### Pressure required for a given maximum zone-centre phonon frequency without LO shift of MgZnO2 (P-4m2)

This search looks for the pressure that gives MgZnO2 (P-4m2) a maximum zone-centre phonon frequency without LO shift of 622 cm⁻¹, allowing 4 cm⁻¹. All runs are done in VASP 6.6.1 with PBEsol. Only the settings 0, 4, 8 and 12 GPa are accessible to the calculations.

A first calculation at 0 GPa gives 537 cm⁻¹. The first run used the outermost setting and gave a value that is too low. Only settings on one side remain, so the next run uses 8 GPa. It gives 594 cm⁻¹. By a linear estimate through the last two points, the target lies at about 11.9 GPa. The next run uses 12 GPa and yields 622 cm⁻¹. That lies within the tolerance, so no further run is needed. Total: three runs.